Which of 9 crystals that contain germanium has a band gap of 2.074 eV, within 0.080 eV? The band gap is calculated with PBE in the unnamed plane-wave code, one candidate at a time. Known values of the mean nearest-neighbour distance, from earlier calculations, for each candidate:

\begin{tabular}{lrr}
\hline
candidate & structure & mean nearest-neighbour distance (Å) \\
\hline
Al4Si2GeSnO14 & Cm & 1.734 \\
Si5Ge3 & P-43m & 2.396 \\
Ge2SnC & P-6m2 & 2.184 \\
Si2GeC & Pmc2\_1 & 2.046 \\
SiGe5Sb8 & Pm & 2.710 \\
Si3Ge3N8 & R-3m & 1.850 \\
SiGe3 & R-3m & 2.438 \\
Ge3Sn3P8 & R-3m & 2.484 \\
TaGeSnC & Pmm2 & 2.257 \\
\hline
\end{tabular}

For crystals that contain germanium, a larger mean nearest-neighbour distance has mostly gone with a smaller band gap in earlier results. The choice is guided by that.

Starting with SiGe3 gives 0.257 eV. Too low. Turning to a smaller mean nearest-neighbour distance, the next candidate is Si3Ge3N8 (1.850 Å), which gives 1.661 eV. With the value too low, Al4Si2GeSnO14 is tried next for its smaller mean nearest-neighbour distance of 1.734 Å. Result: 3.006 eV. Outcome: no crystal found. The results and the guiding rule point to a mean nearest-neighbour distance between 1.734 Å and 1.850 Å for the wanted crystal, with 2.074 eV as the aim, yet no untried candidate lies in that interval. Runs made: three runs. Closest result: 1.661 eV, for Si3Ge3N8.